Screening crystals that contain germanium for a set value of effective electron mass

Using r2SCAN in the unnamed plane-wave code, we calculate the effective electron mass of 10 crystals that contain germanium one by one until one reaches 0.327 mₑ within 0.010 mₑ.

Earlier calculations give the following minimum direct gap for the candidates:

```
candidate     structure  minimum direct gap (eV)
Si3GeO8            C2/m                    4.901
TiGeN2O              Cc                    3.074
Si3Ge4Sn          P-4m2                    0.491
MgAg2GeSe2S2       Fmm2                    0.827
SiGeO4           C222_1                    5.196
AgGeBO4             I-4                    2.725
Si3GeO8            P2/m                    4.887
GeO2               Pbcn                    2.813
GeS2             P6_222                    1.280
GeSnO4           P6_3mc                    2.887
```

For crystals that contain germanium, earlier results link a larger minimum direct gap mostly to a larger effective electron mass. The next candidate is chosen accordingly. We start with GeO2. Its effective electron mass comes out as 0.245 mₑ. The value falls short, so we choose a larger minimum direct gap. TiGeN2O, with 3.074 eV, gives 2.146 mₑ. Since the value is too high, we pick GeSnO4, whose minimum direct gap is smaller at 2.887 eV. The result is 0.324 mₑ. The target of 0.327 mₑ is met, and the search ends with this crystal.